To find which of 9 crystals of four elements reached a volume per atom of 24.95 Å³, within 0.30 Å³, candidates were calculated singly with PBE+D3(BJ) in GPAW 26.7.0.

The table gives the mean atomic mass of each candidate, known in advance.

| candidate | structure | mean atomic mass (u) |
|---|---|---|
| SiPbCS | R3m | 69.84 |
| HfSn2Se5S | Cm | 93.65 |
| V2ReWS8 | P-6m2 | 60.70 |
| MgZn2Si3N6 | Cm | 26.95 |
| ReSnTe2S2 | P-6m2 | 104.04 |
| ZrHf2TeSe5 | Cm | 107.85 |
| ZrHf2Te3Se3 | Cm | 118.66 |
| Re3SnSe2S6 | Pm | 85.64 |
| VMoTe2S2 | P-6m2 | 77.70 |

Among crystals of four elements, a higher mean atomic mass had mostly gone together with a larger volume per atom in earlier results. The search made use of this.

VMoTe2S2 was calculated first. Its volume per atom came to 19.62 Å³.

With the result too low, the next pick was ZrHf2TeSe5, whose mean atomic mass was higher at 107.85 u. It gave 25.12 Å³.

That was close enough to 24.95 Å³, so this crystal was the one the search had been looking for. It took two runs.